## Search over biaxial strain in the (10-10) plane for a target volume per atom of AlBAsN (R3m)

The question addressed is at which biaxial strain in the (10-10) plane the volume per atom of AlBAsN (R3m) reaches 11.97 Å³, within 0.02 Å³. This is answered by PBEsol calculations in GPAW. Runs are possible at -2.25, -1.5, -0.75 and 0 % and at no other settings.

A first run was made at 0 %, giving 12.41 Å³. The value obtained so far is too high. Since stretching a crystal usually gives it more volume, the next run is made with -0.75 %, which gives 12.26 Å³. A linear estimate from the last two runs places the target near -2.20 %. The closest available setting is -2.25 %, where 11.97 Å³ was obtained. The result lies within the tolerance of the target, and no further runs are made. In total, three runs were required.

The runs reported so far are collected in the following table, in the order in which they were made.

| strain (%) | volume per atom (Å³) |
|---|---|
| 0 | 12.41 |
| -0.75 | 12.26 |
| -2.25 | 11.97 |